Goal: pick, from 10 crystals of space group P-6m2 that contain ruthenium, a crystal with a density of 9.62 g/cm³ within 0.30 g/cm³. The density comes from PET-OMat-S runs in UPET, one candidate at a time. The following table gives the mean atomic mass of every candidate.

```
candidate  mean atomic mass (u)
Ir3Ru3W2                  155.9
Ru2SiSn                    87.2
CoRu3                      90.5
RhRu3                     101.5
RuMoN2                     56.3
Ru2WN3                     71.3
Al3Ru3W2                   94.0
ZrRuN2                     55.1
Ru9Re                     109.6
IrRu3                     123.9
```

Within crystals of space group P-6m2 that contain ruthenium, a higher mean atomic mass mostly means a higher density, as earlier results show. This trend steers the selection.

The search begins with RhRu3. Its density comes out at 12.19 g/cm³. That is too high, so the next candidate has a lower mean atomic mass: Ru2WN3, at 71.3 u. It gives 11.22 g/cm³. The result exceeds the target. We move to a lower mean atomic mass and take ZrRuN2 (55.1 u), which yields 8.25 g/cm³. Fitting a straight line to the last two points gives a mean atomic mass of roughly 62.6 u. Of the remaining crystals, RuMoN2 comes closest at 56.3 u. It yields 9.01 g/cm³. After four runs, the search stops with no hit. The rule that guides it points to a mean atomic mass from 56.3 u to 71.3 u, and the remaining candidates all lie outside that window. RuMoN2 comes closest, with 9.01 g/cm³.